We want the biaxial strain in the (001) plane at which PaYO4 (I4_1/amd) has a volume per atom of 13.670 Å³, give or take 0.040 Å³. To find it we run r2SCAN+D3(BJ) calculations with the unnamed code. What we have to work with is a fixed set of settings, namely 0, +1.5, +3 and +4.5 %.

First we try 0 %. That gives 12.769 Å³. What we have so far is too low. Physics helps here: stretching a crystal usually gives it more volume. Following that, the next setting is +3 %, and it gives 13.350 Å³. Following a straight line through the last two results lands us near +4.7 %. Running at the closest setting, +4.5 %, we get 13.651 Å³. That is close enough, and with three runs made the search is finished.